The aim is to find the thickness of a film with (11-20) faces at which the electron affinity of ZnCdO2 (R3m) reaches 4.27 eV, within 0.02 eV, using PBE+D3(BJ) calculations in SIESTA 5.4.2. The available settings are 5, 6.7, 8.4 and 10.1 Å, and runs at settings in between are not possible.

The search begins at 8.4 Å, which gives 4.62 eV.

Since the value is too high and a single run gives no direction, 5 Å is tried next, with a result of 4.28 eV. Being within the tolerance, this result concludes the search.